This search looks for the pressure that brings the minimum direct gap of Zr2HfTiO8 (P-42m) to 6.269 eV within 0.004 eV, using VASP 6.6.1 with r2SCAN0. We started from structures that had been relaxed with PBEsol. You can choose from 0, 2.5, 5, 7.5 and 10 GPa. Other settings cannot be run.

At 0 GPa, the first calculation comes out at 6.225 eV.

With the first run at the end of the range already too low, every remaining candidate lies on one side. The workflow picks 2.5 GPa and obtains 6.249 eV.

A linear estimate from the last two runs suggests 4.6 GPa. The nearest setting on offer is 5 GPa, and it gives 6.271 eV.

This is within the tolerance of the target, so the search stops here.